Which of 8 crystals that contain aluminium has a band gap of 10.668 eV, within 0.300 eV? We calculate the band gap for one candidate at a time with revM06 in VASP 6.6.1.

Earlier calculations give the volume per atom for every candidate. These values are collected in the following table.

```json
[
  {"candidate": "LaAlO3 (cubic perovskite)", "volume per atom (Å³)": 10.9},
  {"candidate": "LaAlS3 (cubic perovskite)", "volume per atom (Å³)": 20.3},
  {"candidate": "AlGa3O6 (R3)", "volume per atom (Å³)": 9.3},
  {"candidate": "AlAuTe2 (I-42d)", "volume per atom (Å³)": 30.0},
  {"candidate": "Al3GaO6 (R3)", "volume per atom (Å³)": 8.7},
  {"candidate": "Al2O3 (R-3c)", "volume per atom (Å³)": 8.4},
  {"candidate": "AlGaO3 (R3c)", "volume per atom (Å³)": 9.0},
  {"candidate": "AlAgTe2 (I-42d)", "volume per atom (Å³)": 30.8}
]
```

Within crystals that contain aluminium, earlier results show that the band gap is mostly smaller when the volume per atom is larger. Candidates are chosen with this in mind.

We start with Al3GaO6 and obtain a band gap of 9.231 eV. The value is too low. Al2O3, with a smaller volume per atom of 8.4 Å³, comes next and gives 10.636 eV. With this result the target of 10.668 eV is met, and the search among the crystals is complete.